The aim is to find, among 14 crystals of space group Cm that contain sulfur, one with a band gap of 0.86 eV, to within 0.03 eV. The band gap is calculated with r2SCAN+D4 in VASP 6.6.1, one candidate at a time. The geometries used were relaxed with PBE+D3(BJ) in advance. Known values of mean atomic mass for all candidates are as follows.

\begin{tabular}{lr}
\hline
candidate & mean atomic mass (u) \\
\hline
Sb4Te2Se3S & 101.1 \\
Bi2Sb2Te2Se3S & 118.6 \\
Sb4SeS5 & 72.6 \\
BiSb3Te3SeS2 & 110.0 \\
GaIn3Se3S & 85.4 \\
Sb4TeSe3S2 & 91.6 \\
In6TeSe4S & 97.0 \\
Ga2In4Se5S & 85.5 \\
BiSb3Te3S3 & 105.3 \\
Bi3Sb3Te6Se2S & 129.9 \\
In3TeSeS & 97.2 \\
Bi3Sb3Te6SeS2 & 126.7 \\
In4Se3S & 91.0 \\
Sb4Te3S3 & 96.6 \\
\hline
\end{tabular}

In crystals of space group Cm that contain sulfur, as earlier results show, a smaller band gap mostly accompanies a higher mean atomic mass. The search uses this as a guide.

Starting with In4Se3S, the calculated band gap is 0.80 eV. Below target. Next is Ga2In4Se5S, whose mean atomic mass is lower, at 85.5 u. It returns 0.86 eV. That matches the target of 0.86 eV within the tolerance, so this is the crystal looked for, found after two runs.